Which of 9 crystals of space group P2_1 that contain oxygen has a formation energy of −3.1880 eV/atom, within 0.0800 eV/atom? To find out, we calculate the formation energy of one candidate after another with PBE in Quantum ESPRESSO.

The table below gives the volume per atom of the candidates, as obtained in earlier calculations.

| candidate | volume per atom (Å³) |
|---|---|
| TiGeAs2O | 22.08 |
| SnSiO4 | 18.64 |
| AlPO4 | 16.17 |
| SiGeN2O | 13.20 |
| YTaO4 | 12.10 |
| YNbO4 | 12.27 |
| GeSnO4 | 16.98 |
| HfVO4 | 11.42 |
| ZrHfO4 | 11.88 |

Among crystals of space group P2_1 that contain oxygen, a larger volume per atom has mostly gone together with a higher formation energy in earlier results. The search uses this as a guide. The first candidate is YNbO4, and its formation energy comes out as −3.0643 eV/atom. Since the value is too high, the next candidate is ZrHfO4, with a smaller volume per atom of 11.88 Å³. Its result is −3.4243 eV/atom. To bring the value up, we go to a larger volume per atom. The candidate YTaO4, at 12.10 Å³, gives −3.1768 eV/atom. Since this is within the tolerance of the target, no further crystals need to be examined.